Finding the pressure that gives ZrTi3O8 (C2/m) a chosen band gap

This section determines the pressure that brings the band gap of ZrTi3O8 (C2/m) to 1.944 eV within 0.005 eV. The calculations use PBE in CP2K. The calculations cover only the settings 0, 3, 6 and 12 GPa.

The search opens with a run at 0 GPa. It yields 1.853 eV. With the first run at the outermost setting and its value too low, all remaining settings lie on a single side. The calculation therefore continues with 3 GPa, which yields 1.874 eV. Drawing a straight line through the last two results, we expect the target at about 13.0 GPa. The nearest setting we can use is 12 GPa, which yields 1.947 eV. This lies within the tolerance, and the search ends after three runs.